Our task is to find the biaxial strain in the (001) plane at which Zr2SiGeO8 (I-4) has a density of 5.621 g/cm³, within 0.009 g/cm³. We shall do this by running PBE calculations in CP2K 2026.2. You cannot pick any setting you like, though. A run can be carried out at -3, -2, -1 and 0 % only.

Starting at 0 %, we obtain 5.453 g/cm³. At the moment the value is too low. It helps to recall that stretching a crystal usually lowers its density. Following this, we choose -2 %, and the result is 5.569 g/cm³. A linear estimate from the last two runs points to about -2.9 %. The nearest setting we can use is -3 %, and it gives 5.625 g/cm³. That falls within the tolerance, and the search is complete.